Here the strain along [001] under uniaxial stress is varied until the volume per atom of CoPd2PtSi4 (Pm) comes to 14.30 Å³, allowing 0.01 Å³ either way. Each run is a PBE calculation in Quantum ESPRESSO. Only the following settings can be run: -0.75, 0, +0.75 and +1.5 %.

Starting at 0 %, the calculation gives 14.28 Å³. So far the result is too low, and because stretching a crystal usually gives it more volume, the search moves to +0.75 %. That run gives 14.31 Å³. This result is close enough to 14.30 Å³, and the search ends after two runs. Interpolated between the calculated points, the setting for exactly 14.30 Å³ is roughly +0.500 %.